**Exercise: choosing from crystals that contain strontium by maximum zone-centre phonon frequency without LO shift**

The target was a maximum zone-centre phonon frequency without LO shift of 343.50 cm⁻¹, with a tolerance of 20.00 cm⁻¹, and the candidates were 11 crystals that contain strontium. Each run used PBE in the unnamed code and covered a single candidate. The volume per atom of each candidate was already known from earlier calculations and is listed below.

| candidate | structure | volume per atom (Å³) |
|---|---|---|
| Sr2HfTaO6 | P4/mmm | 13.838 |
| Sr2HfPbO6 | P4/mmm | 14.933 |
| SrHg | CsCl type | 32.267 |
| BaSrPb2O6 | Cmmm | 15.917 |
| SrZrGa2Ag2 | Imm2 | 22.195 |
| Ba2SrTi3O9 | P4mm | 12.993 |
| SrTi2PbO6 | Pmm2 | 13.905 |
| Sr2YInTe5 | Cmc2_1 | 34.902 |
| SrHgPBr | Pmm2 | 31.921 |
| Sr3ZrSn2O9 | P-3m1 | 14.064 |
| Sr2HfTiO6 | Amm2 | 13.498 |

The choice was guided by earlier results for crystals that contain strontium: among them, a larger volume per atom mostly came with a lower maximum zone-centre phonon frequency without LO shift. Starting with Sr2YInTe5, we found a maximum zone-centre phonon frequency without LO shift of 196.31 cm⁻¹. The value lay below the target, so the search moved to a smaller volume per atom. For SrHgPBr, with 31.921 Å³, the calculation gave 330.50 cm⁻¹. With the value inside the tolerance around the target of 343.50 cm⁻¹, this crystal was the answer, found after two runs.